AlN (wurtzite): which biaxial strain in the (11-20) plane gives a volume per atom of 10.71 Å³, to within 0.02 Å³? Calculations with PBEsol in VASP 6.6.1 should answer this. Calculations are limited to the settings 0, +0.8, +1.6 and +2.4 %.

Began at +0.8 % and got 10.58 Å³.

+1.6 % next, because the value is too low and stretching a crystal usually gives it more volume. Result: 10.70 Å³. This is close enough to 10.71 Å³, so the search ends here, after two runs.